The lattice parameter a of TaNbC (P3m1) depends on the share of Nb replaced by V. The setting at which it reaches 3.101 Å, within 0.001 Å, is located here by calculations with PBEsol in Quantum ESPRESSO. Calculations can be performed only at the following settings: 0, 11.11, 16.67 and 25 %.

The search begins at 16.67 %, where the value obtained is 3.083 Å. As the result is too low and its dependence on the setting is not yet known, a second run is carried out at 11.11 %. The value obtained is 3.089 Å.

Proceeding further in the same direction, the next run is made at 0 %. It gives 3.101 Å. This value lies within the tolerance, so no further runs are needed.

For reference, every run is collected below in the order of execution.

```
share replaced (%),a (Å)
16.67,3.083
11.11,3.089
0,3.101
```